The task is to find, among 9 crystals of two elements, a crystal whose longitudinal speed of sound is 4.945 km/s, within 0.080 km/s. Each candidate is calculated in turn with PBE as implemented in VASP 6.6.1.

Each candidate's mean atomic mass is available beforehand and is shown below.

| candidate | mean atomic mass (u) |
|---|---|
| RbCl (rock salt) | 60.46 |
| TiAs (P6_3/mmc) | 61.39 |
| Si7Sn (P-43m) | 39.41 |
| HfRh3 (Cu3Au type) | 121.81 |
| Si5Sn (P3m1) | 43.19 |
| TaMo3 (Fm-3m) | 117.20 |
| NiPd (Pmmn) | 82.56 |
| Mo3Si (Pm-3n) | 78.98 |
| WO3 (P4/nmm) | 57.96 |

For crystals of two elements, earlier results indicate that the longitudinal speed of sound is mostly lower when the mean atomic mass is higher. The search makes use of this.

1. Starting with TiAs, we obtain a longitudinal speed of sound of 6.059 km/s.
2. This is too high, so a crystal with a higher mean atomic mass comes next: NiPd, whose mean atomic mass is 82.56 u. It gives 4.964 km/s.

No further crystals need to be examined, since this one meets the target within the tolerance.